Runs with PBEsol in VASP were carried out on MgHgS2 (P-4m2) to find the biaxial strain in the (001) plane that gives a density of 4.984 g/cm³, within 0.004 g/cm³. Only the settings -2, -1, 0, +1 and +2 % are available for the runs.

A first run was made at 0 %, giving 5.018 g/cm³.

It is known that stretching a crystal usually lowers its density. As the current value is too high, +2 % is chosen for the next run, and a value of 4.985 g/cm³ is obtained. This agrees with the target of 4.984 g/cm³ within the tolerance. The search is therefore completed, after two runs.